Which of 9 crystals that contain titanium has a volume per atom of 10.1 Å³, within 0.4 Å³? The volume per atom is calculated for one candidate at a time with HISS in the unnamed code.

The candidates and their known mean atomic masses:

\begin{tabular}{lrr}
\hline
candidate & structure & mean atomic mass (u) \\
\hline
Ti3C2N & I4/mmm & 30 \\
TiSe2 & P4\_2/mnm & 69 \\
Ti4NiPt3Ge4 & P-43m & 94 \\
ZrTiSi3Ge & C2 & 49 \\
Ti2V2SiGe & P4mm & 50 \\
TiS2 & P4\_2/mnm & 37 \\
TiO2 & P4\_2/mnm & 27 \\
TiCu & P4/nmm & 56 \\
Ti2SiGeO8 & I-4m2 & 27 \\
\hline
\end{tabular}

Earlier results for crystals that contain titanium show that those with a higher mean atomic mass mostly have a larger volume per atom. This guides the choice. We begin with TiCu. Its volume per atom comes out as 14.1 Å³. The value is too high. Moving to a lower mean atomic mass, we take TiS2, whose mean atomic mass is 37 u, and obtain 19.3 Å³. The rule of thumb fails for TiS2, whose result is further from the target. Since the mean atomic mass does not tell the whole story, the search continues. To bring the value down, the next choice has a lower mean atomic mass: TiO2, with 27 u, giving 10.2 Å³. With this result, the crystal fits the target of 10.1 Å³, and no further candidates are needed. The search took three runs.